Sought: the share of Hf replaced by Zr at which the mean nearest-neighbour distance of Y2Hf2O7 (Fd-3m) reaches 2.1377 Å, within 0.0009 Å. This is answered by calculations with PBE in VASP. Only the settings 0, 25, 50, 75 and 100 % can be used for runs.

At 100 %, the first result is 2.1448 Å. An extreme setting was used first and produced a result above the target. Only one side of the range is left to search. 50 % gave 2.1324 Å. A linear estimate from the last two runs puts the target near 71 %. The closest setting available is 75 %, which gives 2.1377 Å. The target of 2.1377 Å is met within the tolerance. The search is complete after three runs.

The table below lists the runs described above, in the sequence in which they were performed.

| share replaced (%) | mean nearest-neighbour distance (Å) |
|---|---|
| 100 | 2.1448 |
| 50 | 2.1324 |
| 75 | 2.1377 |